At which biaxial strain in the (0001) plane does the band gap of CaCN2 (R-3m) reach 3.53 eV, within 0.01 eV? To answer this, we ran PBE calculations in SIESTA. The available runs cover -0.8, 0, +0.8 and +1.6 %, and nothing in between or beyond.

The first run, at +0.8 %, gives 3.59 eV. That is too high, and one run doesn't show which way to go, so a second run follows at -0.8 %. It gives 3.73 eV. A linear estimate from the last two runs points to about +1.49 %. We use +1.6 %, the closest setting available, and get 3.53 eV. That result is within the tolerance, which ends the search.